## Search among crystals that contain potassium for a specified formation energy

Which of 13 crystals that contain potassium has a formation energy of −3.431 eV/atom, to within 0.100 eV/atom? Candidates are calculated one after another with LAK in VASP. The following table lists the volume per atom of the candidates, taken from previous calculations.

| candidate | structure | volume per atom (Å³) |
|---|---|---|
| K2GePbO4 | C2 | 17.909 |
| KYSO | Pmm2 | 27.108 |
| KCdGeO3F | P-6m2 | 17.570 |
| KYTi2O6 | Amm2 | 11.993 |
| KHF2 | I4/mcm | 12.774 |
| RbK2AuO | P4/mmm | 30.673 |
| KBaGeO3F | P-6m2 | 21.531 |
| K2CdH4 | I4/mmm | 16.776 |
| KSrGeO3F | P-6m2 | 19.332 |
| KLaTeS | R3m | 34.583 |
| KPt2Se3 | R-3m | 26.399 |
| KSnP | P6_3mc | 30.466 |
| KScHf2O6 | I-42m | 12.763 |

The search is guided by earlier results for crystals that contain potassium: in these, a larger volume per atom is mostly accompanied by a higher formation energy.

For the first candidate, KCdGeO3F, the calculation yields −1.703 eV/atom. With the value too high, KYTi2O6 is chosen next for its smaller volume per atom of 11.993 Å³. The calculation returns −3.350 eV/atom. This is close enough to the target of −3.431 eV/atom, and the search concludes with this crystal after two runs.